To find the biaxial strain in the (100) plane that brings the volume per atom of KAg2PS4 (I-42m) to 22.061 Å³ within 0.030 Å³, runs with PBEsol in VASP are made at several settings. Runs could be performed at 0, +1, +2 and +3 % and at no other settings.

The search begins at 0 %, which gives 21.885 Å³. Here the value was too low, and stretching a crystal usually gives it more volume. The next setting chosen on that basis was +1 %, giving 22.076 Å³. That result is within the tolerance, and no further runs were needed.